The target is a volume per atom of 9.84 Å³ for Ti4CN3 (C2/m), within 0.02 Å³, and the variable to adjust is the biaxial strain in the (001) plane. Each run was a calculation with PBEsol in SIESTA. For this part of the report, the only settings that could be modelled were 0, +0.75, +1.5 and +2.25 %.

At 0 %, the first calculation gives 9.52 Å³. It is known that stretching a crystal usually gives it more volume. As the result up to this point was too low, this pointed towards +1.5 %, which gave 9.73 Å³. The last two runs, joined by a straight line, point to about +2.29 %. At +2.25 %, the closest setting to that, the value is 9.84 Å³. This is within the tolerance, so the search ended here.